## Search for a given elastic constant C44 among crystals of space group I4mm

Among 11 crystals of space group I4mm, the one sought has an elastic constant C44 of 23.5 GPa, allowing 5.0 GPa. Its elastic constant C44 is obtained candidate by candidate with PET-MAD-S 1.6 in UPET 0.3.1. Known values of the volume per atom from earlier calculations are collected for all candidates here.

| candidate | volume per atom (Å³) |
|---|---|
| ScAlGaN3 | 9.729 |
| SrPd2AsP | 18.805 |
| ZrHf2Nb2N5 | 11.427 |
| NbW2Si5Ge | 13.953 |
| SrZnSi3 | 19.047 |
| BaIn2AgIr | 25.115 |
| ZrHf2C2N | 12.408 |
| Ta2W2Mo | 16.627 |
| ZrHfNbN3 | 11.594 |
| TiW2Si5Ge | 13.761 |
| Zr3Hf4C3N4 | 12.221 |

For crystals of space group I4mm, earlier results show that the elastic constant C44 is mostly lower where the volume per atom is larger. This rule guides which candidate comes next.

A first calculation, for Zr3Hf4C3N4, yields 125.1 GPa.

With the result too high, SrZnSi3 is chosen for its larger volume per atom of 19.047 Å³. It returns 51.5 GPa.

Since the result exceeds the target, BaIn2AgIr follows, its volume per atom being larger at 25.115 Å³. The result is 26.9 GPa.

This is the crystal the search was looking for, found after three runs.